# Volume per atom of NiPtSi (half-Heusler) as a function of pressure

At which pressure does the volume per atom of NiPtSi (half-Heusler) come to 13.60 Å³, within 0.03 Å³? Calculations with PBEsol in VASP give the answer. Keep in mind that runs exist for 0, 2.5, 5 and 10 GPa only.

The first run, at 0 GPa, gives 14.21 Å³. We know that pressure lowers the volume per atom. With the value too high, the next run uses 2.5 GPa and gives 14.04 Å³. The last two runs, joined by a straight line, point to about 9.0 GPa. The nearest available setting is 10 GPa. It gives 13.58 Å³. The result lies within the tolerance, and no further runs are needed.